# Finding the share of P replaced by N that gives Al4AsP3 (Amm2) its target lattice parameter b

This part of the work searches over share of P replaced by N for Al4AsP3 (Amm2) until its lattice parameter b matches 7.841 Å to within 0.050 Å, using PBEsol calculations in VASP. Only 0, 33.3, 66.7 and 100 % are open to us as settings for the runs.

We started at 66.7 % and got 7.051 Å.

This falls short of the target, and a single run gives no direction, so we added a run at 0 %. The result is 7.811 Å.

At 0 % we get 7.811 Å, close enough to 7.841 Å, and the search ends after two runs.